## Screening crystals of 5 elements for a target Debye temperature

The question is which of 13 crystals of 5 elements has a Debye temperature of 448.5 K, within 10.0 K. The Debye temperature is calculated for one candidate at a time with PET-OMat-S in UPET.

For each candidate, the mean nearest-neighbour distance is already known from earlier calculations:

```
candidate	mean nearest-neighbour distance (Å)
CdAg2PbTeS3 (Cm)	2.59
CdAg2HgAs2S6 (P1)	2.37
Al2GaInSe2S4 (Pm)	2.35
ScAlCdTe2S2 (C2)	2.46
AlGaIn4As3P3 (Cm)	2.51
ZnCd2HgSe2S2 (Pm)	2.53
Y2Al4GaInN8 (C2/m)	2.12
ScAlInBP4 (Cm)	2.23
In12BiSb2As3P6 (P1)	2.63
ZrHfTiAlN (Amm2)	2.31
YZn2InSi2N6 (P1)	1.87
BaSrMgReO6 (F-43m)	2.14
BeCu2GeTe2Se2 (C2)	2.39
```

Guiding the choice is a trend seen in earlier results for crystals of 5 elements, where a larger mean nearest-neighbour distance mostly goes with a lower Debye temperature. For CdAg2PbTeS3, the first candidate, the Debye temperature comes out as 163.2 K. This is too low, so a crystal with a smaller mean nearest-neighbour distance is next: ScAlInBP4, with 2.23 Å. It gives 418.0 K. The last two results, joined by a straight line, point to a mean nearest-neighbour distance near 2.19 Å. Next is BaSrMgReO6, whose mean nearest-neighbour distance of 2.14 Å is closest, and it gives 448.8 K. That value lies close enough to 448.5 K, and this crystal ends the search after three runs.